# Tuning the volume per atom of MgAuSn (half-Heusler) by strain along [110] under uniaxial stress

Using PBEsol in VASP, we looked for the strain along [110] under uniaxial stress at which the volume per atom of MgAuSn (half-Heusler) comes to 21.93 Å³, allowing a deviation of 0.02 Å³. The available runs are restricted to -1.2, 0, +1.2 and +2.4 %, and intermediate settings were not computed.

We started at 0 %, which gives 22.04 Å³.

It is known that stretching a crystal usually gives it more volume. As the value so far is too high, the search turned to -1.2 %, where the result was 21.94 Å³. This lies within the tolerance around the target of 21.93 Å³, so the search ends after two runs.